# Volume per atom of WMo3Se8 (Pmm2) as a function of biaxial strain in the (010) plane

Target: a volume per atom of 20.56 Å³ (tolerance 0.05 Å³) for WMo3Se8 (Pmm2), adjusted through the biaxial strain in the (010) plane. Method: rev-vdW-DF2, VASP. The computed settings are restricted to -1.5, -0.75, 0, +0.75 and +1.5 %.

Starting at +0.75 %, the calculation gives 20.77 Å³.

The value obtained so far is too high, and stretching a crystal usually gives it more volume. The search therefore moved to 0 %, where the result is 20.53 Å³.

With this result inside the tolerance, the search is complete. It required two runs.